**Matching a required bulk modulus among crystals with the rock-salt structure**

The search is for a crystal among 11 crystals with the rock-salt structure whose bulk modulus is 159.63 GPa, within 7.00 GPa. Candidates are calculated one at a time with optB88-vdW in CP2K 2026.2. For each candidate the mean nearest-neighbour distance is already known from earlier work of this kind and appears in the table that follows.

| candidate | mean nearest-neighbour distance (Å) |
|---|---|
| TaAs | 2.64 |
| PbSe | 3.14 |
| TiSi | 2.55 |
| HfN | 2.26 |
| TiN | 2.13 |
| TaC | 2.23 |
| InN | 2.37 |
| HfB | 2.42 |
| TaSi | 2.58 |
| LuS | 2.68 |
| ZrN | 2.31 |

Previous results for crystals with the rock-salt structure show mean nearest-neighbour distance and bulk modulus mostly moving in opposite directions, those with a larger mean nearest-neighbour distance having a lower bulk modulus. This guides the selection.

The first candidate is HfN, whose bulk modulus comes out as 275.91 GPa. Too high a result calls for a larger mean nearest-neighbour distance. The choice falls on TaAs, whose mean nearest-neighbour distance is 2.64 Å, and it gives 150.74 GPa. By a linear estimate, a mean nearest-neighbour distance of about 2.61 Å should meet the target. Among the remaining crystals, TaSi lies nearest with 2.58 Å. Its result is 158.57 GPa. It is thus the crystal that was looked for.